This search looks for the share of S replaced by Te that gives Pb4SeS3 (Pmmm) a volume per atom of 30.47 Å³, within 0.30 Å³. All runs use PBEsol in VASP 6.6.1. The available settings are 0, 33.3, 66.7 and 100 %. No others can be run.

Starting point: 100 %. Result: 32.21 Å³. Run one was at an extreme setting. The value was above the target. Only one direction is left to search. 33.3 % was tried next. Result: 28.48 Å³. A straight line through the last two runs reaches the target at about 69 %. The nearest available setting is 66.7 %. It gives 30.49 Å³. This lies within the tolerance. The search ends.